### How the pressure was adjusted to set the volume per atom of VO2 (rutile)

Our goal was a volume per atom of 9.50 Å³, within 0.02 Å³, for VO2 (rutile). The question was which pressure gave this, and we found out by calculation with PBEsol in the unnamed code. We could only run calculations at -2, -1, 0, 0.3, 0.7, 1.5, 3, 5 and 10 GPa, so we limited the search to these settings.

We started at 0 GPa and got 9.61 Å³.

At this point the value was too high. We knew that pressure lowers the volume per atom, so we chose 0.3 GPa as the next setting, on the side that this pointed to. It gave 9.60 Å³.

From the last two points, a straight line gave about 3.30 GPa for the target. The nearest available setting was 3 GPa. It gave 9.50 Å³.

That result fell within the tolerance of the target, and we ended the search after three runs.